**The share of Pb replaced by Sn at which Pb3SeS2 (I4/mmm) reaches a target lattice parameter a**

At which share of Pb replaced by Sn does the lattice parameter a of Pb3SeS2 (I4/mmm) come to 4.2904 Å, within 0.0060 Å? We determine this with MACE-MPA-0 in MACE 0.3.16. Calculations are possible at 0, 16.7, 66.7 and 100 % and at no intermediate or further settings.

A first calculation at 100 % gives 4.1963 Å.

A first result below the target at the outermost setting leaves only one direction open. The search therefore turns to 66.7 % and finds 4.2321 Å.

A linear estimate from the last two runs places the target near 12 %. We run at 16.7 %, the closest setting available, and obtain 4.2926 Å.

This is close enough to the target of 4.2904 Å, which ends the search after three runs.